One at a time, 11 crystals that contain cadmium are calculated with PBEsol in VASP 6.6.1 until one gives an effective electron mass of 0.415 mₑ within 0.010 mₑ.

Previously calculated values of the band gap for all candidates are collected in the table that follows.

| candidate | structure | band gap (eV) |
|---|---|---|
| ZnCd3Sn2O8 | Pm | 0.470 |
| Cd2Bi2S4IBr | Cm | 1.673 |
| Mg3ZnCd2Se3S3 | P31m | 1.551 |
| Mg3Zn2CdTe6 | P31m | 1.287 |
| Mg3CdS4 | Amm2 | 2.465 |
| CdSiP2 | I-42d | 1.246 |
| CaCdSi2O6 | C2/c | 3.519 |
| Al2CdTe2Se2 | Ama2 | 0.581 |
| ZnBeCd2Se4 | Pmm2 | 1.084 |
| MgCd5SeS5 | Cm | 1.198 |
| Sc4ZnCdSe8 | C2 | 1.826 |

Among crystals that contain cadmium, a larger band gap has mostly gone with a larger effective electron mass in earlier results. The choice of candidates follows this trend.

The calculation for Mg3ZnCd2Se3S3 comes first and returns 0.147 mₑ.

Since the value is too low, Mg3CdS4 is tried next, having a larger band gap of 2.465 eV. It yields 0.247 mₑ.

Next is CaCdSi2O6, whose band gap of 3.519 eV is larger. Its result is 0.416 mₑ.

With this, the crystal sought is found after three runs.